Runs at different values of the biaxial strain in the (0001) plane were performed with PBE in VASP 6.6.1 in order to bring the density of ZrCdB2O6 (R-3) to 4.700 g/cm³, within 0.006 g/cm³. The set of settings for which runs are possible is limited to -1, 0, +1 and +2 %.

At -1 %, a value of 4.736 g/cm³ is obtained. The last value was found to be too high. This points to the side of 0 %, because stretching a crystal usually lowers its density, and a value of 4.701 g/cm³ was obtained with that setting. The result therefore agrees with the target of 4.700 g/cm³ within the tolerance, so no further runs were made. In total, two runs were required.